In this section, 10 crystals that contain lithium were searched for one with a refractive index at 589 nm with excitons of 1.81 to within 0.02. The runs were made one after another with HSE06+BSE in VASP. Relaxation of the crystal structures had been carried out earlier, with HSE06. Values of the energy of the first bright exciton, known for each candidate from earlier work, are given in the table below.

```json
[
  {"candidate": "LiAgB2O4", "structure": "I-4", "first bright exciton (eV)": 4.18},
  {"candidate": "Li6Br3N", "structure": "P-3m1", "first bright exciton (eV)": 2.68},
  {"candidate": "KLi7O4", "structure": "P-43m", "first bright exciton (eV)": 4.70},
  {"candidate": "Li2MoO4", "structure": "spinel", "first bright exciton (eV)": 3.52},
  {"candidate": "Li6NCl3", "structure": "P-3m1", "first bright exciton (eV)": 2.86},
  {"candidate": "LiTaNbAgO6", "structure": "R3", "first bright exciton (eV)": 3.43},
  {"candidate": "Li6PClO5", "structure": "F-43m", "first bright exciton (eV)": 6.32},
  {"candidate": "LiNbO3", "structure": "R3c", "first bright exciton (eV)": 4.62},
  {"candidate": "Li6I3N", "structure": "P-3m1", "first bright exciton (eV)": 2.77},
  {"candidate": "Li6PBrO5", "structure": "F-43m", "first bright exciton (eV)": 6.25}
]
```

Earlier results for crystals that contain lithium had shown that those with a higher energy of the first bright exciton mostly had a lower refractive index at 589 nm with excitons, and this guided the choice.

1. The first crystal calculated was LiAgB2O4. Its refractive index at 589 nm with excitons came out at 1.85.
2. As the value was above the target, KLi7O4 was calculated next, having a higher energy of the first bright exciton, 4.70 eV. It gave 1.82.

It was thus the crystal that had been looked for, with a result matching the target of 1.81.